Among 11 crystals of space group C2/m, a crystal with a volume per atom of 17.0 Å³ ± 0.2 Å³ is sought. Candidates are calculated one by one with MACE-MPA-0 in MACE 0.3.16. Known mean atomic mass of the candidates:

```json
[
  {"candidate": "Bi", "mean atomic mass (u)": 209.0},
  {"candidate": "Ti2NbN3", "mean atomic mass (u)": 38.4},
  {"candidate": "HfTi3O8", "mean atomic mass (u)": 37.5},
  {"candidate": "Hf5As5O2", "mean atomic mass (u)": 108.3},
  {"candidate": "Gd2AlGaO6", "mean atomic mass (u)": 50.7},
  {"candidate": "Al5Ag", "mean atomic mass (u)": 40.5},
  {"candidate": "Sr4CuAgO8", "mean atomic mass (u)": 46.4},
  {"candidate": "Ta2W3", "mean atomic mass (u)": 182.7},
  {"candidate": "Co2Ir", "mean atomic mass (u)": 103.4},
  {"candidate": "Ca10ZnCdO12", "mean atomic mass (u)": 32.1},
  {"candidate": "MnFeS2O8", "mean atomic mass (u)": 25.2}
]
```

Trend for crystals of space group C2/m from earlier results: higher mean atomic mass, mostly larger volume per atom. The search follows this trend. Starting with Bi gives 34.8 Å³. The value is above the target. The next candidate, Ti2NbN3, has a lower mean atomic mass (38.4 u) and gives 10.0 Å³. A straight line through the previous two results gives a mean atomic mass of about 86.6 u for the target. Next is Co2Ir (103.4 u), the nearest remaining, with 12.4 Å³. Too low. Moving to a higher mean atomic mass, Ta2W3 (182.7 u) is calculated next and gives 16.9 Å³. This is within the tolerance of the target, so this crystal is the one sought.